For CrPdO2 (C2/m), we search for the strain along [010] under uniaxial stress that brings the volume per atom to 10.193 Å³ within 0.020 Å³. Each run is an LDA calculation in the unnamed plane-wave code. Keep in mind that calculations can be run only at -3, -1.5, 0, +1.5 and +3 %, so the answer has to be one of these settings.

The first run, at 0 %, gives 10.340 Å³. The result so far is too high, and stretching a crystal usually gives it more volume. On that basis the search continues with -3 %, which returns 10.182 Å³. This is within the tolerance, so the search ends here.